Among 10 crystals that contain oxygen, a crystal is sought with a bulk modulus of 37.28 GPa, within a tolerance of 5.00 GPa. The bulk modulus of each candidate is calculated in turn with revPBE+D3(BJ), using CP2K 2026.2. For each candidate, the mean nearest-neighbour distance has been determined in earlier calculations. These values are collected below.

| candidate | structure | mean nearest-neighbour distance (Å) |
|---|---|---|
| BaCa2PbO | P4/mmm | 2.7381 |
| ZnO | wurtzite | 1.9913 |
| MgO | rock salt | 2.1120 |
| MgCdO2 | P4/mmm | 2.2765 |
| Ba2CaPbO | P4/mmm | 2.8348 |
| CdO | wurtzite | 2.2138 |
| SiO2 | rutile | 1.7654 |
| Mg2GeSnO6 | R3 | 1.9693 |
| SiGeSn2O8 | P2/m | 1.8925 |
| AgIO4 | I-42m | 1.9600 |

For crystals that contain oxygen, earlier results suggest that a larger mean nearest-neighbour distance usually accompanies a lower bulk modulus, and the candidates are chosen with this in mind.

For BaCa2PbO, the first candidate, the calculation yields 45.45 GPa. To lower the result, the search moves to a larger mean nearest-neighbour distance, selecting Ba2CaPbO (2.8348 Å). The value obtained is 39.46 GPa. Accordingly, this is the crystal that was looked for, and no further candidates need be examined.